The uniaxial stress of CaO (rock salt) is to be brought to −4.64 GPa, with a tolerance of 0.50 GPa, by varying the strain along [110] under uniaxial stress. All values are obtained from PBEsol calculations in CP2K. It is assumed that runs are possible at -2.4, -1.2, +1.2 and +2.4 % and at no other settings.

The first run, at +1.2 %, gives 2.29 GPa. The next setting is fixed by the observation that more stretching needs more tensile stress. As the present value is too high, the run is made at −1.2 %. It gives −2.41 GPa. A straight-line estimate from the last two runs gives approximately −2.3 %. The nearest possible setting, −2.4 %, is taken, and a value of −4.93 GPa results. This value is accepted, as it lies within the tolerance of the target.